# A screen of crystals of space group P4/nmm for a chosen Young's modulus

The aim was to identify which of 10 crystals of space group P4/nmm had a Young's modulus of 68.9 GPa within 5.0 GPa. Candidates were calculated one after the other with LDA in SIESTA.

Values of the mean nearest-neighbour distance from earlier calculations were available for all candidates and are given below.

```
candidate,mean nearest-neighbour distance (Å)
CoSiGe,2.331
NaCuS,2.525
RbLiSe,2.856
KLiSe,2.805
ZrAg,2.853
CsLiSe,2.911
SnO,2.231
NaCuSe,2.635
NaLiSe,2.690
WO3,1.830
```

For crystals of space group P4/nmm, earlier results indicated that the Young's modulus was mostly lower when the mean nearest-neighbour distance was larger. The choice of candidates followed this trend.

The search started with NaCuS and obtained 90.5 GPa. Since the value exceeded the target, the next candidate was chosen with a larger mean nearest-neighbour distance. The calculation for NaCuSe (2.635 Å) yielded 68.8 GPa. This value fell within the tolerance, so the crystal was accepted and the search was concluded.